# Finding the biaxial strain in the (100) plane that gives Li2AgCl3 (Immm) the wanted minimum direct gap

The question addressed here is at which biaxial strain in the (100) plane the minimum direct gap of Li2AgCl3 (Immm) reaches 4.10 eV, within 0.01 eV, and calculations with VASP at the r2SCAN+D3(BJ) level are used to answer it. The structures had been optimised beforehand with PBEsol, a different method from that of the present calculations. Only the settings 0, +0.8, +1.6 and +2.4 % are accessible to the calculations, which restricts the comparison to these points.

Starting at 0 %, one obtains 4.28 eV. A value that is too high at the very end of the range leaves only the settings on one side to be tried, and the search accordingly moved to +0.8 %, where the result was 4.22 eV. Drawing a straight line through the last two points suggests roughly +2.40 %, so the run is made at the nearest setting, +2.4 %, which yields 4.10 eV. The run at +2.4 %, giving 4.10 eV, satisfies the target, and the search ends after three runs.

Each of the calculations discussed above is listed in the table that follows, in the order in which it was run.

| strain (%) | minimum direct gap (eV) |
|---|---|
| 0 | 4.28 |
| 0.8 | 4.22 |
| 2.4 | 4.10 |